## Selecting from crystals of two elements by their elastic constant C11

The aim is to find, among 10 crystals of two elements, a crystal whose elastic constant C11 is 303.6 GPa within 10.0 GPa. We calculate one candidate after another, using PBEsol in SIESTA.

Earlier calculations provide the mean nearest-neighbour distance of every candidate. We collect them in the following table.

\begin{tabular}{lrr}
\hline
candidate & structure & mean nearest-neighbour distance (Å) \\
\hline
Si11Sn & P-4m2 & 2.3866 \\
MgPd3 & Cu3Au type & 2.7644 \\
CuTe & zinc blende & 2.5372 \\
WP & WC type & 2.4529 \\
TaZn2 & cubic Laves & 2.6120 \\
WO3 & ReO3 type & 1.9047 \\
MgAu & CsCl type & 2.8265 \\
Li3Ge & Fm-3m & 2.6849 \\
MoO3 & P4/nmm & 1.8116 \\
Na3As & P6\_3/mmc & 2.9435 \\
\hline
\end{tabular}

To choose the next candidate, we rely on a trend seen in earlier results for crystals of two elements: a larger mean nearest-neighbour distance mostly comes with a lower elastic constant C11.

1. For the first candidate, MgPd3, the calculation gives 188.6 GPa.
2. The value is too low. CuTe has a smaller mean nearest-neighbour distance, namely 2.5372 Å, so it comes next, giving 68.9 GPa.
3. The rule of thumb fails for CuTe, whose result lies further from the target. So the mean nearest-neighbour distance is not all that counts. We continue. To bring the result up, we choose MoO3, whose mean nearest-neighbour distance is smaller at 1.8116 Å. The calculation gives 305.9 GPa.

With this result inside the tolerance, the search has found its crystal after three runs.